This section records a search for the pressure at which the density of NiHg4 (Im-3m) equals 13.62 g/cm³ to within 0.04 g/cm³. All runs used PBEsol in Quantum ESPRESSO 7.5. The answer has to come from runs at 0, 1.5, 3, 4.5 and 6 GPa, as I cannot run at any other setting.

I started at 4.5 GPa, which gives 13.81 g/cm³. So far the value is too high. Since pressure raises the density, I moved to 3 GPa, which gives 13.60 g/cm³. I accepted this value, since it lies within the tolerance, and made no further runs.